The search runs over 11 crystals with the cubic perovskite structure. The target shear modulus is 18 GPa, within 2 GPa. One candidate at a time gets a PBE calculation in VASP. We start from what earlier calculations give us. That is the formation energy of every candidate, listed below.

| candidate | formation energy (eV/atom) |
|---|---|
| TiInO3 | -2.07 |
| CsPbF3 | -2.53 |
| CsCaCl3 | -2.31 |
| MnTlF3 | -2.16 |
| YAlO3 | -3.20 |
| RbHgCl3 | -1.15 |
| YFeO3 | -2.20 |
| MgTaO3 | -2.24 |
| CsHgF3 | -1.99 |
| RbMgF3 | -3.25 |
| TlHgCl3 | -0.73 |

Here is a rule of thumb for crystals with the cubic perovskite structure. When the formation energy is higher, the shear modulus is mostly lower. Earlier results support this, and we use it to choose. First up is YAlO3, which gives 138 GPa. That is too high. So we want a crystal whose formation energy is higher. We take TlHgCl3, with a formation energy of -0.73 eV/atom. It gives 9 GPa. Use the last two results for a linear estimate. It gives a formation energy near -0.90 eV/atom. The best match left is RbHgCl3, at -1.15 eV/atom, which gives 9 GPa. Too low. We move to CsHgF3, whose formation energy is lower at -1.99 eV/atom. That gives 17 GPa. This meets 18 GPa within the tolerance. So the search has found its crystal.